Finding a target density of states near the Fermi level within crystals of space group I-4m2

We search 8 crystals of space group I-4m2 for one with a density of states near the Fermi level of 0.40 states/eV per atom to within 0.01 states/eV per atom. Candidates are calculated one after another using PW91 in FLEUR. Relaxation of the crystal structures had been carried out earlier, with PBE. Each candidate's mean atomic mass is available beforehand and is shown below.

| candidate | mean atomic mass (u) |
|---|---|
| GaSi | 48.9 |
| InSi | 71.5 |
| TiWO4 | 49.3 |
| Ge5Sn | 80.3 |
| ZnNiPCl | 47.6 |
| YCoCuP2 | 54.7 |
| SiGe | 50.4 |
| NiPtGe | 108.8 |

In crystals of space group I-4m2, as earlier results show, those with a higher mean atomic mass mostly have a lower density of states near the Fermi level. The search is directed accordingly.

For TiWO4, the first candidate, the density of states near the Fermi level comes out as 0.34 states/eV per atom. Because this is too low, the search moves to ZnNiPCl, a crystal with a lower mean atomic mass of 47.6 u. Its result is 0.57 states/eV per atom. The result lies above the target. Moving to a higher mean atomic mass, we calculate GaSi (mean atomic mass 48.9 u) and find 0.45 states/eV per atom. For the wanted crystal, the guiding rule and the computed results point to a mean atomic mass in the range from 48.9 u to 49.3 u. None of the candidates not yet tried lies within that range, and so the search stops after the three runs. The nearest value we obtained was 0.45 states/eV per atom, for GaSi.